We look for the strain along [001] under uniaxial stress that brings the mean nearest-neighbour distance of Pt (fcc) to 2.7573 Å (tolerance 0.0010 Å), using PBEsol in ABINIT. Runs are possible only at -3.6, -2.4, -1.2 and 0 %.

Starting at 0 %, the calculation returns 2.7758 Å. The current result is too high. It is known that stretching a crystal usually moves its atoms apart. This points to −1.2 %, which gives 2.7664 Å. The last two runs, joined by a straight line, point to about −2.4 %. The next run, at −2.4 %, the nearest available setting, gives 2.7578 Å. At −2.4 %, with 2.7578 Å, the target of 2.7573 Å is met. The search takes three runs.